# Electron affinity among films with (10-10) faces

Which of 11 films with (10-10) faces has an electron affinity of 2.2 eV, within a tolerance of 0.1 eV? To answer this, the electron affinity is computed for each candidate in turn with PBEsol in Quantum ESPRESSO.

The table below lists the band gap of every candidate, taken from earlier calculations.

```
candidate          crystal structure                     film  band gap (eV)
GaIn3N4(10-10)                     –  12 Å, Ga at the surface            0.3
Al5GaN6(10-10)                  P31m                    9.4 Å            2.8
CdPbSe2(10-10)                P6_3mc                    7.3 Å            1.3
AlSb(10-10)                 wurtzite                   15.1 Å            0.9
Li2HCl(10-10)                   R-3m                    3.8 Å            3.3
AgCl(10-10)                 wurtzite                   10.9 Å            1.5
AlInCu2O4(10-10)               P-3m1                   10.6 Å            0.5
K2GeF6(10-10)                  P-3m1                   19.5 Å            6.0
Cd3TeSe2(10-10)               P6_3mc                    7.6 Å            1.1
AlGa3In2N6(10-10)               P31m                    9.9 Å            1.2
Ga5InN6(10-10)                  P31m                    9.7 Å            1.5
```

The choice of candidates rests on earlier findings for films with (10-10) faces, according to which their band gaps and electron affinities mostly vary in opposite directions. The first calculation concerns AlSb(10-10) and yields an electron affinity of 3.9 eV. The value lies above the target. The next candidate is therefore Al5GaN6(10-10), with a larger band gap of 2.8 eV, and its calculation yields 3.1 eV. This result is too high, so a crystal with a larger band gap is taken next: Li2HCl(10-10), whose band gap is 3.3 eV. It gives 2.2 eV. The result matches the target of 2.2 eV, so this crystal is the one sought, found after three runs.